### Matching a wanted band gap within crystals that contain sodium

Which of these 9 crystals that contain sodium has a band gap of 0.803 eV, within 0.200 eV? We calculate the band gap one candidate at a time with PBEsol in Quantum ESPRESSO. All geometries come from an earlier relaxation with PBE. Here is the mean atomic mass of each candidate, which we already know:

```
candidate            mean atomic mass (u)
Na4PtO4 (I4/m)                         39
Na4LiF5 (I4/mmm)                       19
Rb3Na2Br5 (I4/mmm)                     70
KNa2SbCl6 (P4/m)                       42
NaCNO (R3m)                            16
KNa2SbI6 (P4/m)                        97
Na2PtH4 (I4/mmm)                       35
Na2S (antifluorite)                    26
Na2MgC2O6 (R-3)                        17
```

We lean on earlier results for crystals that contain sodium, in which a higher mean atomic mass mostly goes together with a smaller band gap.

The search opens with Na4PtO4. Its band gap is 0.000 eV.

Too low. Going to a lower mean atomic mass, we tried Na2S (26 u) and got 2.339 eV.

A straight line through the last two results puts the target at a mean atomic mass of about 35 u. Of the candidates left, Na2PtH4 comes closest, with 35 u, and it gives 2.063 eV.

Here is where things stand: no remaining candidate has a mean atomic mass between 35 u and 39 u, which is the window the results and the search rule point to. The nearest value we found was 0.000 eV, for Na4PtO4. That closes the search.